Screening crystals of three elements for a given net spin moment per atom

Among 12 crystals of three elements, which one has a net spin moment per atom of 1.52 μB, within 0.06 μB? AM05 calculations in VASP are run for one candidate at a time. The calculations use structures relaxed beforehand with r2SCAN.

Earlier calculations give the density of states near the Fermi level of each candidate:

| candidate | structure | DOS within 0.2 eV of the Fermi level (states/eV per atom) |
|---|---|---|
| TiCoF6 | Fm-3m | 0.815 |
| Sr2MnO3 | Immm | 0.179 |
| Co3Ni4Cu3 | P3m1 | 0.964 |
| SrCo2As2 | I4/mmm | 0.662 |
| K2RhF6 | P-3m1 | 0.792 |
| HfCrN2 | P-3m1 | 0.354 |
| MnCo5Ni2 | I4/mmm | 1.192 |
| VIrO4 | Cmmm | 0.606 |
| Cr2AlN | P6_3/mmc | 1.133 |
| Mn2SiGe | P2_1 | 0.852 |
| MnCo5Pd2 | I4/mmm | 1.121 |
| BaCo2As2 | I4/mmm | 0.741 |

In earlier data on crystals of three elements, candidates whose density of states near the Fermi level is higher mostly also have a net spin moment per atom that is larger. The next pick relies on this. Run 1 is Sr2MnO3. Its net spin moment per atom comes out as 0.58 μB. This is too low. The next candidate is BaCo2As2, whose density of states near the Fermi level is higher, at 0.741 states/eV per atom. It gives 0.21 μB. The rule of thumb fails for BaCo2As2. Its result lies further from the target. Other things than the density of states near the Fermi level matter too. Search continues. Since the value is too low, the search moves to a higher density of states near the Fermi level. MnCo5Ni2, with 1.192 states/eV per atom, gives 1.56 μB. This is the one that was looked for, with the target of 1.52 μB met.